### Finding the biaxial strain in the (111) plane at which C (diamond) has the desired in-plane stress

The aim is to find the biaxial strain in the (111) plane at which the in-plane stress of C (diamond) comes to 22.394 GPa, within 3.000 GPa. Calculations with PBEsol in Quantum ESPRESSO 7.5 are used for this. The available settings are limited to -2.4, -1.2, +1.2 and +2.4 %, and no runs can be made at other values.

A first run is made at -2.4 %. It gives -34.143 GPa. The value obtained is too low. Physically, more stretching needs more tensile stress. The search accordingly proceeds to -1.2 %, with a result of -16.170 GPa. From a straight line through the last two points, about +1.4 % is expected to meet the target. The nearest setting is +1.2 %, and it gives 14.500 GPa. The direction was correct but the distance insufficient, so +2.4 % is tried next. It yields 27.450 GPa. No setting meets the tolerance. The target of 22.394 GPa lies between the results for +1.2 % and +2.4 %, which are neighbouring settings, but neither result is close enough. The closer of the two is +2.4 %, with 27.450 GPa. A straight line between the two results reaches the target at about +1.9 %.

The table below records each run in the order performed.

```
strain (%)	in-plane stress (GPa)
-2.4	-34.143
-1.2	-16.170
1.2	14.500
2.4	27.450
```